### Determination of the strain along [010] under uniaxial stress that yields a prescribed mean nearest-neighbour distance in TaAl2Co (Fmmm)

A sequence of runs with PET-OMat-S in UPET 0.3.1 is carried out to identify the strain along [010] under uniaxial stress at which the mean nearest-neighbour distance of TaAl2Co (Fmmm) equals 2.665 Å within 0.003 Å. The settings considered here are restricted to -1.6, -0.8, 0, +0.8 and +1.6 %.

A first calculation at 0 % gives 2.708 Å. It is known that stretching a crystal usually moves its atoms apart. With the current value too high, the calculation was therefore repeated at −1.6 %, which yielded 2.665 Å. The target is thus reached within the tolerance, and the search was completed after two runs.